We look for a crystal among 12 crystals of space group I-4 that contain selenium whose band gap is 0.952 eV, to within 0.080 eV. Each candidate is calculated in turn, using HSE06 in VASP 6.6.1. Before these calculations, all structures had been relaxed with r2SCAN.

The table below lists the mean atomic mass of each candidate, which is already known.

\begin{tabular}{lr}
\hline
candidate & mean atomic mass (u) \\
\hline
GaAgSiSe4 & 74.5 \\
Ga2CdSe4 & 81.1 \\
AlAgSiSe4 & 68.4 \\
InAgAuBSe4 & 93.3 \\
Ga2CuAgSe4 & 78.3 \\
ZrZnCu2Se4 & 74.9 \\
CdAg2SnSe4 & 95.3 \\
GaCuSiSe4 & 68.2 \\
Al2CdSe4 & 68.9 \\
BeAg2SnSe4 & 82.4 \\
In2CdSe4 & 94.0 \\
CuAg2AsSe4 & 83.8 \\
\hline
\end{tabular}

Among crystals of space group I-4 that contain selenium, a higher mean atomic mass mostly goes with a smaller band gap. The search uses this rule to choose the next candidate.

Candidate one is Al2CdSe4. Its calculated band gap is 3.108 eV.

This is too high. A crystal with a higher mean atomic mass is next: InAgAuBSe4, with 93.3 u. It gives 1.059 eV.

From a linear estimate through the last two points, the target lies at a mean atomic mass of about 94.6 u. In2CdSe4, at 94.0 u, comes closest and returns 1.885 eV.

Contrary to expectation, In2CdSe4 moved the result away from the target. The mean atomic mass is only a rough guide. To lower the result, a candidate with a higher mean atomic mass was selected, namely CdAg2SnSe4 (95.3 u). It gave 0.922 eV.

This crystal meets the requirement. The search ends after four runs.